Among 13 crystals that contain cobalt, a crystal is sought whose mean nearest-neighbour distance is 2.591 Å, within 0.020 Å. Each candidate is calculated in turn with PET-OMat-S, using UPET. For all candidates the mean atomic mass is known in advance, as listed here.

```
candidate	mean atomic mass (u)
In2Co3Pd3Sb2 (Pmm2)	96.92
CoRu4 (P-3m1)	92.64
CoNi2Cu (F-43m)	59.97
CoRu (P2/m)	80.00
Be12Co (I4/mmm)	12.85
FeCo2Pt (Heusler)	92.20
Co2NiSi6 (P-3m1)	38.34
FeCo (Cmmm)	57.39
TiCo6Mo (P-6m2)	62.18
FeCo4 (Immm)	58.32
MgCoO2 (R3m)	28.81
NbCo3 (P6_3/mmc)	67.43
MnCoRu2 (Imm2)	79.00
```

Earlier results for crystals that contain cobalt show that those with a higher mean atomic mass mostly have a larger mean nearest-neighbour distance. This guides the choice of candidates.

First, Co2NiSi6 is calculated, giving 2.305 Å. The result falls short of the target, so the search turns to a higher mean atomic mass. With MnCoRu2, whose mean atomic mass is 79.00 u, the value is 2.480 Å. This is too low, so a crystal with a higher mean atomic mass is taken next: CoRu4, whose mean atomic mass is 92.64 u. It gives 2.597 Å. With the target at 2.591 Å, this result is close enough, and the search concludes with this crystal.